# Searching crystals that contain platinum for a chosen density

Calculations with r2SCAN in the unnamed plane-wave code are used to find which of 13 crystals that contain platinum has a density of 21.7 g/cm³. Candidates are taken one by one, and a deviation of up to 0.5 g/cm³ is accepted. The table below gives the mean atomic mass of each candidate, known in advance.

```
candidate          mean atomic mass (u)
FeCoNi4Pt3 (Cm)                  103.87
PdPt3TeS3 (Pm)                   114.43
Fe5Co4Pt (P4/mmm)                 71.00
DyPt2Si2 (P4/nmm)                121.77
Li2Ga4PtRh (R-3m)                 73.85
Pt3Ir (P4/mmm)                   194.37
Al6Pt5Ru (C2/m)                  103.20
MgTaPt2 (P4/mmm)                 148.85
Pt3W (I4/mmm)                    192.27
PtIr (P4/mmm)                    193.65
Li2InPt (F-43m)                   80.95
BaSr2Pt3Sb3 (R32)                140.34
Cs2PtF6 (Fm-3m)                   63.88
```

Earlier results for crystals that contain platinum show that those with a higher mean atomic mass mostly have a higher density. This guides the choice of the next candidate.

The first candidate is MgTaPt2. Its density comes out as 15.6 g/cm³.

Since the value is too low, Pt3Ir is chosen next for its higher mean atomic mass, 194.37 u. It gives 21.5 g/cm³.

This crystal is the one that was looked for, and the search ends after two runs.